Which share of Zn replaced by Cd gives MgZn2TeSe2 (Cmc2_1) a lattice parameter c of 7.15 Å, to within 0.02 Å? We find out by calculating with r2SCAN in VASP. The runs are limited to 0, 25, 50, 75 and 100 %, and nothing in between.

We start at 75 % and get 7.11 Å.

We're below the target, but with a single run we can't tell which direction helps. So we run at 50 % and get 7.03 Å.

That moves the value the wrong way, so we try 100 % on the opposite side and get 7.16 Å.

Close enough: the result sits within the tolerance, so the search ends here.